Unnamed-code calculations with PBEsol guide the search. The target is a shortest interatomic distance of 4.155 Å for Sr (fcc), within 0.010 Å. We vary the pressure. We can run the calculation only at -1, 0, 0.3, 0.7, 1.5, 5, 7.5 and 10 GPa.

The first run, at −1 GPa, gives 4.323 Å.

Here pressure usually brings the atoms closer together. Our result is too high, so 0.3 GPa is the sensible next step. It yields 4.155 Å. This meets the target of 4.155 Å. The search ends.